Question: which of the 11 crystals with the rock-salt structure reaches a maximum zone-centre phonon frequency without LO shift of 152.5 cm⁻¹, within 10.0 cm⁻¹? It is answered by calculating one candidate at a time with PBEsol in VASP 6.6.1. Known bulk moduli of the candidates, from earlier calculations, are listed below.

| candidate | bulk modulus (GPa) |
|---|---|
| LuTe | 75.3 |
| LaBi | 53.0 |
| KI | 12.2 |
| AgI | 47.1 |
| PdTe | 113.6 |
| TiC | 266.6 |
| TaN | 359.5 |
| ScAs | 93.0 |
| BaO | 78.4 |
| BaTe | 32.1 |
| ScN | 213.4 |

For crystals with the rock-salt structure, earlier results suggest that a higher bulk modulus mostly comes with a higher maximum zone-centre phonon frequency without LO shift. The candidates are picked with this in mind.

1. First comes AgI. Its maximum zone-centre phonon frequency without LO shift is 67.1 cm⁻¹.
2. Below the target: a higher bulk modulus is needed, and PdTe, at 113.6 GPa, gives 145.7 cm⁻¹.

This is the crystal that was looked for, so the search ends here.